**Identification of a crystal with a prescribed band gap among crystals of space group R-3**

Which of 10 crystals of space group R-3 has a band gap of 3.074 eV, within 0.100 eV, is examined here with WC in SIESTA, the band gap being calculated for one candidate at a time. The geometries used here had been obtained beforehand by relaxation with PBEsol.

Each candidate's mean atomic mass, already known, is given in the table below.

| candidate | mean atomic mass (u) |
|---|---|
| Li16Ta2N8O | 22 |
| TaAl10Co | 42 |
| Li16Ta2P8O | 27 |
| Si | 28 |
| Li16Ta2As8O | 40 |
| ZrCuO3 | 41 |
| Al3GaO6 | 25 |
| BaMo6S8 | 65 |
| TiZnO3 | 32 |
| LiNbS3 | 39 |

The choice of candidates was guided by earlier results for crystals of space group R-3, according to which those with a higher mean atomic mass mostly show a smaller band gap.

The first candidate is TaAl10Co, for which a band gap of 0.000 eV is obtained. This result is too low, so a crystal with a lower mean atomic mass is taken next: Li16Ta2N8O, with a mean atomic mass of 22 u. It gives 3.411 eV. The last two results, joined by a straight line, indicate a mean atomic mass of approximately 24 u. The candidate closest to this, Al3GaO6 (25 u), gives 4.786 eV. The rule of thumb is not borne out by Al3GaO6, whose result lies further from the target. Factors other than the mean atomic mass are evidently involved, and further candidates are calculated. To lower the result, a crystal with a higher mean atomic mass is selected: LiNbS3 (39 u). Its calculation yields 0.859 eV. A linear estimate from the two most recent results suggests a mean atomic mass of roughly 31 u. The closest candidate left is TiZnO3, at 32 u, which yields 3.094 eV. This crystal meets the target within the tolerance and is thus the one being looked for.